The aim is to find the biaxial strain in the (0001) plane at which TaNbAg2O6 (R3) has a density of 7.92 g/cm³, within 0.02 g/cm³. Method: PBE in VASP 6.6.1. The search is limited to -2, -1, 0, +1 and +2 %, as runs at other settings are not possible.

The first run, at +2 %, gives 7.61 g/cm³. So far the result is too low. Because stretching a crystal usually lowers its density, the search moves to +1 %, which gives 7.69 g/cm³. A linear estimate from the last two runs puts the target near −1.9 %. The closest setting, −2 %, gives 7.93 g/cm³. Close enough to the target. Search finished after three runs.